## Finding a crystal with a chosen mean nearest-neighbour distance among crystals that contain iron

Our task is to find, among 17 crystals that contain iron, a crystal whose mean nearest-neighbour distance is 2.490 Å, within 0.020 Å. We use PBEsol in VASP 6.6.1 and calculate one candidate after another. For every candidate, the mean atomic mass is known in advance:

```
candidate    structure  mean atomic mass (u)
Fe6AgSn4          R-3m                    83
CsFeSb          P4/nmm                   104
FeNiRu2           C2/m                    79
LiMg14FeO16     P4/mmm                    21
Sr2CaFeO4         Pmmm                    42
MnFeW4B4          P4/m                    89
AlFeCo3Pd3       P-4m2                    72
MnFeCo5Pt         Pmmm                    75
CaMgFeH6         F-43m                    14
MnFe2Ni5Pt4       Pmm2                   103
MnFeCo3Pd3        P2/m                    76
FeCoNiPt          P4mm                    92
Al3Fe2Ni         P-3m1                    42
Fe8CoNi3         P-3m1                    57
Mn2Fe3Ni        P4/mmm                    56
Fe3SnC           Pm-3m                    60
AlGaFePd          P4mm                    65
```

For crystals that contain iron, a higher mean atomic mass mostly goes with a larger mean nearest-neighbour distance, as earlier results show. That helps us decide which candidate to try. We begin with Sr2CaFeO4, and the result is 2.115 Å. To bring the value up, we go to a crystal with a higher mean atomic mass: MnFeCo3Pd3, at 76 u. This gives 2.556 Å. Following a straight line through the two latest results, we want a mean atomic mass near 71 u. AlFeCo3Pd3, with 72 u, is the closest one left. It gives 2.570 Å. The value for AlFeCo3Pd3 went the wrong way, even though its mean atomic mass suggested otherwise. So the mean atomic mass is not all that counts, and we continue. We are above the target, which points to a lower mean atomic mass. The next candidate is AlGaFePd, with a mean atomic mass of 65 u, and it gives 2.501 Å. This is the one we were after, with the target of 2.490 Å met, and the search ends after four runs.